I want to find which of 12 crystals that contain bismuth has a maximum zone-centre phonon frequency without LO shift of 593.0 cm⁻¹, within 20.0 cm⁻¹. I calculate the maximum zone-centre phonon frequency without LO shift for one candidate at a time with AM05 in SIESTA 5.4.2. I collected the mean nearest-neighbour distance of the candidates from earlier calculations:

```
candidate  structure  mean nearest-neighbour distance (Å)
SrCuBiS3        Cmcm                               2.5562
CoBi       NiAs type                               2.6406
Ga2BiAs        P-4m2                               2.5816
NaBiSeS          R3m                               2.9021
KCaZrBiO6      F-43m                               2.2349
CdSiBi2        I-42d                               2.7592
Ca3BiCl3       Pm-3m                               2.9806
MgBi2O6         C2/m                               2.0626
TlBiTeSe        C2/m                               3.0896
KMgBi         P4/nmm                               3.2255
NaBiO2          C2/c                               2.2863
KTiBiO4       P4/nmm                               2.1101
```

Previous results for crystals that contain bismuth link a larger mean nearest-neighbour distance with a lower maximum zone-centre phonon frequency without LO shift in most cases, and I choose the next candidate with that in mind.

Candidate 1 is CoBi. Result: 239.3 cm⁻¹. Below target. Next candidate: MgBi2O6, mean nearest-neighbour distance 2.0626 Å, which is smaller. It gives 593.2 cm⁻¹. This is within tolerance, so the search ends here after two runs.